Goal: find the biaxial strain in the (0001) plane at which Zn3TlAs2P (P-6m2) has a density of states near the Fermi level of 0.430 states/eV per atom within 0.007 states/eV per atom, using r2SCAN calculations in VASP 6.6.1. Runs are possible only at -1, -0.5, 0, +0.5 and +1 %.

First run: +1 %, giving 0.511 states/eV per atom. With the first run at a limit of the range and its value too high, the remaining choices all lie on one side. The run at +0.5 % yields 0.478 states/eV per atom. From the last two results, a straight line suggests roughly -0.23 %. The nearest choice is 0 %, which gives 0.434 states/eV per atom. This falls within the tolerance, so the search for 0.430 states/eV per atom ends with three runs.